Matching a target maximum zone-centre phonon frequency without LO shift within crystals of space group R3m

Which of 12 crystals of space group R3m has a maximum zone-centre phonon frequency without LO shift of 483.5 cm⁻¹, within 10.0 cm⁻¹? The maximum zone-centre phonon frequency without LO shift is calculated for one candidate at a time with PBE+D3(BJ) in VASP 6.6.1.

For each candidate, the mean nearest-neighbour distance is already known from earlier calculations:

```
candidate  mean nearest-neighbour distance (Å)
Mg2AsCl                                   2.52
InBiTeSe2                                 2.85
AlGaSbAs                                  2.51
ZnCdAsI                                   2.54
TaBiC2                                    2.12
GaSbTe2S                                  2.77
Al2PBr                                    2.49
InBiPCl                                   2.87
ScSbSe3                                   2.71
BiAsTeSe2                                 2.81
Ga2SeS                                    2.41
AuBiAsI                                   2.61
```

Earlier results for crystals of space group R3m show that those with a larger mean nearest-neighbour distance mostly have a lower maximum zone-centre phonon frequency without LO shift. This guides the choice of the next candidate.

The calculation for BiAsTeSe2, the first candidate, gives 197.9 cm⁻¹. Too low, so Al2PBr is tried next, with a smaller mean nearest-neighbour distance of 2.49 Å. Its result is 482.4 cm⁻¹. That matches the target of 483.5 cm⁻¹, and the search stops with this crystal.